## The band gap of Al3GaO6 (Cm) as a function of share of Al replaced by In

We ask at which share of Al replaced by In the band gap of Al3GaO6 (Cm) reaches 3.6 eV, within 0.1 eV. PBE+D3(BJ) calculations in GPAW 26.7.0 answer this. All geometries had been optimized with PBE before this work. Calculations are available only at 0, 33.3, 66.7 and 100 %.

We start at 33.3 %. This gives 2.2 eV. The value lies below the target. A second run, at 100 %, gives 1.0 eV and shows the direction. The value moved away from the target. We go to the other side, to 0 %, and obtain 3.6 eV. The target is reached within the tolerance. In total, three runs were made.

The table below lists all runs in the order in which they were made.

| share replaced (%) | band gap (eV) |
|---|---|
| 33.3 | 2.2 |
| 100 | 1.0 |
| 0 | 3.6 |